The aim is to find the thickness of a film with (110) faces at which AlAs (zinc blende) has a band gap of 0.21 eV, to within 0.03 eV. Calculations use PBEsol in GPAW 26.7.0. Runs are possible only at 6.1, 10.1, 14.2 and 18.2 Å, so the answer is limited to these settings.

Starting from 10.1 Å, the calculation returns 0.69 eV.
The first value is too high, and one point gives no direction. The run at 6.1 Å returns 0.23 eV.
The result is close enough to 0.21 eV, and no further runs are needed.